Goal: a minimum direct gap of 0.769 eV, to within 0.100 eV. The candidates are 10 films with (100) faces. PBE calculations in VASP are run for one at a time. Below is the mean nearest-neighbour distance of each candidate, taken from earlier calculations.

```json
[
  {"candidate": "Al2O3(100)", "crystal structure": "C2/m", "film": "5.8 Å", "mean nearest-neighbour distance (Å)": 1.80},
  {"candidate": "Zn5TeSe2S2(100)", "crystal structure": "I-4m2", "film": "6.1 Å", "mean nearest-neighbour distance (Å)": 2.40},
  {"candidate": "Cs2PdI2F4(100)", "crystal structure": "C2/m", "film": "4.4 Å", "mean nearest-neighbour distance (Å)": 2.36},
  {"candidate": "HfWO4(100)", "crystal structure": "P2_1", "film": "5.0 Å", "mean nearest-neighbour distance (Å)": 1.99},
  {"candidate": "CsClO3(100)", "crystal structure": "Pmn2_1", "film": "6.6 Å", "mean nearest-neighbour distance (Å)": 1.84},
  {"candidate": "In3SbAs2(100)", "crystal structure": "Imm2", "film": "8.9 Å", "mean nearest-neighbour distance (Å)": 2.70},
  {"candidate": "AlGaO3(100)", "crystal structure": "C2/m", "film": "5.9 Å", "mean nearest-neighbour distance (Å)": 1.86},
  {"candidate": "Al6Ga4Sb5As5(100)", "crystal structure": "–", "film": "8 Å, Sb at the surface", "mean nearest-neighbour distance (Å)": 2.50},
  {"candidate": "Cd3Se2S(100)", "crystal structure": "Imm2", "film": "8.6 Å", "mean nearest-neighbour distance (Å)": 2.56},
  {"candidate": "Mg5ZnO6(100)", "crystal structure": "C2/m", "film": "6.4 Å", "mean nearest-neighbour distance (Å)": 2.11}
]
```

The choice is guided by earlier results. In films with (100) faces, a larger mean nearest-neighbour distance mostly comes with a smaller minimum direct gap.

The first candidate is Zn5TeSe2S2(100). Its minimum direct gap comes out at 1.459 eV. That is too high. So a crystal with a larger mean nearest-neighbour distance comes next: Cd3Se2S(100), whose mean nearest-neighbour distance is 2.56 Å. It gives 1.448 eV. The value is above the target. Next is In3SbAs2(100), with a larger mean nearest-neighbour distance of 2.70 Å. It gives 0.752 eV. The result matches 0.769 eV within the tolerance. The search among the crystals stops here.